Finding the pressure at which Zn2Al2O5 (P6_3/mmc) reaches a set lattice parameter c

Goal: a lattice parameter c of 22.3102 Å for Zn2Al2O5 (P6_3/mmc), within 0.0200 Å, by adjusting the pressure. All runs use PBEsol in Quantum ESPRESSO. The available settings are 0, 4, 8 and 12 GPa. I cannot run the calculation at any other value.

I start at 12 GPa, which gives 21.9228 Å. So far the result has been too low. Pressure usually shortens the lattice parameters, which is why I chose 4 GPa for the next run. The result was 22.1684 Å.

A linear estimate from the last two runs puts the target near -0.6 GPa, so I run at 0 GPa, the closest setting available. It gives 22.3096 Å. That is within the tolerance, so the search stops here.